The search covers 11 crystals of space group P-6m2. The goal is an elastic constant C12 of 25 GPa, within 5 GPa. Each candidate is calculated in turn with PET-MAD-S 1.6 in UPET.

For each candidate, the mean nearest-neighbour distance is already known from earlier calculations. The values follow.

\begin{tabular}{lr}
\hline
candidate & mean nearest-neighbour distance (Å) \\
\hline
TiNb2MoN4 & 2.16 \\
Li6SeC & 2.17 \\
BaAs & 2.99 \\
Zr3HfN4 & 2.27 \\
Sr2Ag2PbAs & 2.94 \\
Ba3SeS2 & 3.22 \\
Ta2VN3 & 2.17 \\
K2Be2SbAs & 2.72 \\
Zr4HgGeC2 & 2.48 \\
TaNbB2 & 2.22 \\
Y2Nb2SeSN4 & 2.21 \\
\hline
\end{tabular}

Earlier results on crystals of space group P-6m2 give a trend. Where the mean nearest-neighbour distance is larger, the elastic constant C12 is mostly lower. The choice of candidate follows it. The search starts with Li6SeC. The result is 39 GPa. The value is too high. So the next pick is TaNbB2, whose mean nearest-neighbour distance is larger, at 2.22 Å. It gives 155 GPa. The rule of thumb fails for TaNbB2, since the result moved away from the target. More than the mean nearest-neighbour distance plays a role. The search goes on. Being too high, this result points to a crystal with a larger mean nearest-neighbour distance. The choice falls on Ba3SeS2 (3.22 Å), which yields 27 GPa. This is the crystal sought. The search took three runs.